This section records a search for the biaxial strain in the (110) plane that brings the strain normal to the plane of Ni3Si (Cu3Au type) to -0.99 %, with a tolerance of 0.10 %. All runs use MS2 in VASP. Calculations are available only at the following settings: -2, -1, +1 and +2 %.

A first calculation at +1 % gives -0.68 %.

The next run uses +2 % and gives -1.27 %. This choice follows from the value so far being too high, since a crystal that is stretched in a plane usually gets thinner across it. Between the adjacent settings +1 % and +2 % the result passes through the target of -0.99 %, but neither value is within the tolerance, so no setting is found. Of the two, +2 % comes closest, at -1.27 %. By linear interpolation the target corresponds to approximately +1.5 %.